### Pressure as a control on the lattice parameter c of BiSbO4 (I4_1/a)

The task is to find the pressure at which the lattice parameter c of BiSbO4 (I4_1/a) reaches 11.36 Å, within 0.02 Å, using PBE calculations in VASP 6.6.1. Runs are possible at 0, 2.5, 5 and 7.5 GPa only, so the answer has to be one of these settings.

The search begins at 0 GPa, with a result of 11.62 Å.

So far the result is too high, and because pressure usually shortens the lattice parameters, the search moves to 5 GPa. There the calculation gives 11.37 Å.

With 11.37 Å at 5 GPa, the target is met after two runs.